**Pressure needed for a given lattice parameter c in MgNi4Ge (P-6m2)**

At what pressure does the lattice parameter c of MgNi4Ge (P-6m2) come to 5.000 Å, within a tolerance of 0.007 Å? Calculations with PET-OMat-S in UPET 0.3.1 are used to find out. Calculations for this entry are available only at 0, 5, 10 and 15 GPa.

Starting at 5 GPa, the calculation gives 4.950 Å. Given that pressure usually shortens the lattice parameters, a result that is too low calls for a move toward 0 GPa. The run there gives 5.004 Å. With this the result falls inside the tolerance, so no further runs are needed.